Tuning of YGa3In2N6 (P3m1) toward a target density by means of the biaxial strain in the (0001) plane

The question addressed here is which biaxial strain in the (0001) plane yields a density of 6.03 g/cm³ for YGa3In2N6 (P3m1), within 0.01 g/cm³. It is answered by PBEsol calculations in VASP. The settings accessible to the calculations are restricted to -1.5, -0.75, 0, +0.75 and +1.5 %.

Starting at 0 %, the calculation yields 6.14 g/cm³. It is known that stretching a crystal usually lowers its density. With the value so far too high, +1.5 % was therefore calculated next, giving 6.03 g/cm³. This result meets the target within the tolerance. The search was accordingly concluded, two runs having been made in all.